We search 12 crystals that contain titanium for a formation energy of -0.459 eV/atom, within 0.100 eV/atom, calculating one candidate at a time with r2SCAN in VASP. Earlier calculations give the mean nearest-neighbour distance of each candidate:

| candidate | structure | mean nearest-neighbour distance (Å) |
|---|---|---|
| TiNbAl12W2 | Pmmm | 2.6838 |
| Ti5CN4 | I4/m | 2.1084 |
| TiNbMoSi6 | P2 | 2.5338 |
| TiSe | CsCl type | 2.7715 |
| Ti3Ag | Pm-3n | 2.6362 |
| TiTaRu2 | P4/mmm | 2.6826 |
| ZrHf2Ti2O10 | R3m | 2.1059 |
| TiCu2HgS4 | I-42m | 2.3300 |
| HfTi2WO8 | C2/m | 1.9790 |
| TiNbAl5W | P4/mmm | 2.7693 |
| TiTa5N3 | Cm | 2.1320 |
| ZrTi2GeO8 | Cm | 1.9162 |

Earlier results for crystals that contain titanium show that those with a larger mean nearest-neighbour distance mostly have a higher formation energy. We use this to guide the choice. First we calculate TiNbAl5W, which gives a formation energy of -0.272 eV/atom. That is too high, so we turn to a crystal with a smaller mean nearest-neighbour distance: TiNbAl12W2, with 2.6838 Å. It gives -0.327 eV/atom. A linear estimate from the last two results points to a mean nearest-neighbour distance of about 2.4786 Å. We take TiNbMoSi6, at 2.5338 Å the closest remaining candidate, and obtain -0.499 eV/atom. The result lies within the tolerance of the target, which makes this the crystal we seek.